I searched for the share of Se replaced by S at which the linear thermal expansion coefficient at 300 K of BeSe (zinc blende) is 6.42 ×10⁻⁶/K, give or take 0.05 ×10⁻⁶/K, using PBEsol in VASP. Runs are possible at 0, 25, 50, 75 and 100 % and at no setting in between.

The first run, at 25 %, gave 6.64 ×10⁻⁶/K. Too high, but with only one run I couldn't tell which way to move. A second run at 0 % gave 6.81 ×10⁻⁶/K. A straight line through the last two runs reaches the target at about 57 %. The nearest setting available is 50 %, which gave 6.41 ×10⁻⁶/K. That was close enough, so the search ended after three runs.

I have put every run mentioned above into the table below, listed in the order they were carried out.

\begin{tabular}{lr}
\hline
share replaced (\%) & linear thermal expansion at 300 K (×10⁻⁶/K) \\
\hline
25 & 6.64 \\
0 & 6.81 \\
50 & 6.41 \\
\hline
\end{tabular}